The question is which of 11 crystals of four elements reaches a formation energy of -2.893 eV/atom, with a tolerance of 0.100 eV/atom. PBEsol calculations in the unnamed plane-wave code test one candidate at a time.

Each candidate's mean nearest-neighbour distance is known from earlier calculations and appears in the following table.

| candidate | structure | mean nearest-neighbour distance (Å) |
|---|---|---|
| Sc2GaInO6 | P-6m2 | 2.03 |
| Sr2ZrNbO6 | P4/mmm | 2.19 |
| CrCo2Pd3O6 | C2/m | 1.92 |
| LuScAl4O8 | C2/m | 1.88 |
| Ba2VMnO6 | Pmm2 | 2.05 |
| Ca4InAuN2 | Amm2 | 2.46 |
| MnPb3Te2Se2 | Pm | 2.82 |
| LiAgB2Se4 | I-4 | 2.19 |
| SiGe5Sn2Pb2 | C2 | 2.54 |
| In2Ag3BiO6 | C2/m | 2.10 |
| Rb4FeAgF8 | C2/m | 2.27 |

Within crystals of four elements, mean nearest-neighbour distance and formation energy mostly rise together in earlier results, with a larger mean nearest-neighbour distance giving a higher formation energy. This guides which candidate comes next.

The first candidate is In2Ag3BiO6, and its formation energy comes out as -0.966 eV/atom. That lies above the target. Choosing a smaller mean nearest-neighbour distance leads to LuScAl4O8, at 1.88 Å, which gives -2.875 eV/atom. LuScAl4O8 meets the target with -2.875 eV/atom, after two runs.